**Mean nearest-neighbour distance of Ni6SiGe (P4/mmm) as a function of biaxial strain in the (001) plane**

At which biaxial strain in the (001) plane does the mean nearest-neighbour distance of Ni6SiGe (P4/mmm) reach 2.4252 Å, within 0.0060 Å? PBEsol calculations in VASP 6.6.1 are used to find out. No settings other than -3.6, -2.4, -1.2 and 0 % can be run.

The search begins at 0 %, with a result of 2.4472 Å. The search moves to −1.2 %, because the value is too high and stretching a crystal usually moves its atoms apart. The result there is 2.4404 Å. A straight line through the two latest results crosses the target at roughly −3.9 %. With −3.6 % as the nearest available setting, the run gives 2.3816 Å. Between −3.6 % and −1.2 % the value crosses the target, so −2.4 % is chosen next. It gives 2.4112 Å. The search ends without a match. The results at −2.4 % and −1.2 %, which are neighbours among the available settings, bracket 2.4252 Å, yet both fall outside the tolerance. −2.4 % comes closest, at 2.4112 Å. Linear interpolation puts the target near −1.8 %.